## Data on Hf5Nb3 (Pm): pressure and the resulting lattice parameter c

At which pressure does the lattice parameter c of Hf5Nb3 (Pm) come to 9.76 Å, within 0.01 Å? Calculations with LDA in VASP are used to answer this. Calculations are available only at the following settings: 0, 5, 10, 15 and 20 GPa.

At 0 GPa, the first run yields 9.84 Å.

It is known that pressure usually shortens the lattice parameters. With the current value too high, the next run therefore uses 5 GPa and returns 9.76 Å.

This is within the tolerance, and the search ends after two runs.